Calculations with PBEsol in GPAW 26.7.0 are made, candidate by candidate, to find which of 9 films that contain mercury reaches an ionisation energy of 3.322 eV within 0.030 eV.

Earlier calculations give the mean nearest-neighbour distance of every candidate, as listed in the following table.

| candidate | crystal structure | film | mean nearest-neighbour distance (Å) |
|---|---|---|---|
| Hg3Te2Se(11-20) | P3m1 | 6.8 Å | 2.699 |
| Hg2TeS(11-20) | P3m1 | 8.8 Å | 2.569 |
| Hg2PBr(11-20) | R3m | 8.6 Å | 2.475 |
| Zn2HgSe3(100) | Imm2 | 8.2 Å | 2.432 |
| Zn3HgS4(010) | Cm | 9.6 Å | 2.310 |
| CdHgS2(100) | Pmn2_1 | 4.2 Å | 2.442 |
| KHgSe(001) | – | 7 Å, K at the surface | 2.927 |
| HgGeSe2(100) | Pmn2_1 | 3.9 Å | 2.484 |
| HgTe(11-20) | wurtzite | 4.6 Å | 2.723 |

The choice is guided by earlier results for films that contain mercury, in which a larger mean nearest-neighbour distance mostly came with a lower ionisation energy.

For Hg2TeS(11-20), the first candidate, an ionisation energy of 5.338 eV is obtained. As the last value lies above the target, HgTe(11-20), with a larger mean nearest-neighbour distance of 2.723 Å, follows. It yields 5.194 eV. With the result too high, KHgSe(001) is calculated next, as its mean nearest-neighbour distance of 2.927 Å is larger. The value obtained is 3.307 eV. This crystal is therefore the one sought, and the search ends after three runs.